At which pressure does the minimum direct gap of GaIn3Se2S2 (P3m1) reach 0.478 eV, within 0.020 eV? Answered by LDA calculations in GPAW 26.7.0. Relaxation of the structures was done earlier, with PBE+D3(BJ). Runs are possible only at 0, 1.5, 3 and 6 GPa.

Beginning at 0 GPa: 0.366 eV.

With the first run at an end of the range and its value too low, only one direction is left. Running 3 GPa gives 0.484 eV.

The target of 0.478 eV is met within tolerance, so the search stops here.

An interpolation between runs puts exactly 0.478 eV at about 2.85 GPa.